Crystals of two elements selected by their refractive index at 589 nm

We ask which of 10 crystals of two elements has a refractive index at 589 nm of 4.673, within 0.100. The refractive index at 589 nm is calculated with PBEsol in VASP 6.6.1, one candidate at a time.

Earlier calculations give the minimum direct gap of each candidate, as listed in the following table.

```
candidate,minimum direct gap (eV)
SiC (zinc blende),4.44
In3Os (P4_2/mnm),0.67
ZnO (zinc blende),0.58
KO (P4_2/mnm),1.81
PbSe (rock salt),0.17
ScN (zinc blende),2.35
SiO2 (P3_221),5.99
In2Te3 (I4_1md),1.20
BeO (P4_2/mnm),7.09
BAs (zinc blende),3.24
```

Earlier results give a useful pointer here: among crystals of two elements, those with a larger minimum direct gap tend, in most cases, to have a lower refractive index at 589 nm.

We begin with PbSe, for which the calculation gives 5.826. As the value is too high, the next candidate should have a larger minimum direct gap. For KO, with 1.81 eV, the calculation gives 1.757. From a linear estimate based on the last two results, the target should lie at a minimum direct gap near 0.63 eV. The nearest remaining candidate, In3Os at 0.67 eV, gives 4.708. Since this result falls within the tolerance, this is the crystal that was sought, found after three runs.